Setting pressure to reach a given lattice parameter a in NaLiBrCl (R3m)

The pressure giving NaLiBrCl (R3m) a lattice parameter a of 3.922 Å (within 0.004 Å) is sought. Each run uses PBE in VASP 6.6.1. Runs are available only at 0, 0.5, 1 and 1.5 GPa.

Run 1, at 1 GPa: 3.900 Å. 0 GPa was chosen next because pressure usually shortens the lattice parameters and the value so far is too low. It gives 3.950 Å. From a linear fit to the last two runs, target near 0.56 GPa. Closest setting 0.5 GPa gives 3.924 Å. This is within the tolerance around the target of 3.922 Å, so the search ends here after three runs.